We search 8 crystals of space group Cm that contain nitrogen for a band gap of 2.147 eV, allowing a tolerance of 0.080 eV. Each candidate is treated individually with the unnamed code at the PBEsol level. Earlier calculations provide the mean nearest-neighbour distance for every candidate, as summarised in the following table.

```
candidate	mean nearest-neighbour distance (Å)
Zr2Nb3SiCN3	2.17
SiGe3Sn2N8	1.95
Ta5NbN6	2.07
ScGa2BN4	1.77
YAl3Ga2N6	1.93
AlGa3P2N2	2.04
Zr2NbSiN2	2.13
TaW2CN2	2.18
```

Earlier results for crystals of space group Cm that contain nitrogen show that those with a larger mean nearest-neighbour distance mostly have a smaller band gap. This tendency guides the choice of candidates.

We begin with SiGe3Sn2N8, for which the band gap comes out as 1.132 eV. The result being too low, the search proceeds to ScGa2BN4, whose mean nearest-neighbour distance of 1.77 Å is smaller. It returns 2.101 eV. ScGa2BN4 meets the target with 2.101 eV, after two runs.